# Finding the biaxial strain in the (001) plane that sets the volume per atom of W3MoO12 (P4)

The goal is a volume per atom of 13.199 Å³ for W3MoO12 (P4), within 0.030 Å³. We vary the biaxial strain in the (001) plane and calculate with PET-OMAD-S in UPET. Calculations are available only at -3, -2, -1 and 0 %.

The search begins at 0 %, with a result of 13.630 Å³. The value so far is too high. Since stretching a crystal usually gives it more volume, the next run uses −1 %. It gives 13.414 Å³. A straight line through the last two points meets the target near −2.0 %. We take −2 %, the nearest setting, which gives 13.213 Å³. The tolerance is met, and the search ends here.